Problem: find the biaxial strain in the (001) plane at which the density of CoPt3Si4 (Pm) reaches 11.05 g/cm³ within 0.01 g/cm³. The density is calculated with r2SCAN in VASP. Only the settings 0, +0.5, +1 and +1.5 % can be computed.

At 0 % the calculation yields 11.12 g/cm³. The current result is too high, and stretching a crystal usually lowers its density. The search therefore moves to +0.5 %. Result: 11.05 g/cm³. The result, 11.05 g/cm³ at +0.5 %, lies within the tolerance. The search ends after two runs.